Tuning the volume per atom of Ca7La (P-6m2) by biaxial strain in the (0001) plane

The aim was to find the biaxial strain in the (0001) plane at which the volume per atom of Ca7La (P-6m2) reached 41.074 Å³, within 0.100 Å³. This was done with r2SCAN calculations in GPAW. Runs were possible at -3, -2, -1 and 0 % and at no intermediate or further settings.

A first run was made at 0 % and gave 42.513 Å³. The result up to this point had been too high. As stretching a crystal usually gives it more volume, -2 % lay on the side that should correct this, and it gave 41.037 Å³.

The search was therefore finished, having reached 41.074 Å³ within the tolerance. According to an interpolation between the runs, exactly 41.074 Å³ corresponded to about -1.95 %.